Using PBEsol in VASP 6.6.1, we look for the biaxial strain in the (001) plane at which the strain normal to the plane of LiH (rock salt) equals 0.216 % to within 0.040 %. Keep in mind that calculations are available only at -2, -1, +1 and +2 %, so the answer has to be one of these settings.

At +1 %, the first calculation yields -0.226 %. So far the result is too low. Recall that a crystal that is stretched in a plane usually gets thinner across it. Following that, we try -2 % next and obtain 0.439 %. A straight line through the last two runs reaches the target at about -1.0 %. The nearest available setting is -1 %, which gives 0.224 %. The target is met within the tolerance, and the search is complete.